For Fe2CoNi (P4mm), we seek the strain along [110] under uniaxial stress that yields a volume per atom of 11.116 Å³ to within 0.010 Å³, by means of PBEsol calculations in VASP 6.6.1. No settings other than 0, +1.5, +3 and +4.5 % were included in the calculations.

The search begins at 0 %, where the value is 10.962 Å³. The present value is too low. Because stretching a crystal usually gives it more volume, the appropriate next setting is +3 %, and this yields 11.123 Å³. Agreement with 11.116 Å³ is thus achieved within the tolerance, concluding the search after two runs. Interpolation between runs places the exact target of 11.116 Å³ at approximately +2.87 %.